### Tuning the density of ScInN2 (P3m1) by biaxial strain in the (0001) plane

The task is to find the biaxial strain in the (0001) plane at which ScInN2 (P3m1) has a density of 5.241 g/cm³, within 0.005 g/cm³. The runs use PBEsol in VASP 6.6.1. The set of possible settings is fixed. It consists of -1.5, -0.75, 0, +0.75 and +1.5 %.

Start at 0 %. Result: 5.274 g/cm³. Because stretching a crystal usually lowers its density and the current value is too high, the next setting to try is +1.5 %. This yields 5.238 g/cm³. The target was 5.241 g/cm³. This result is within the tolerance, so the search ends.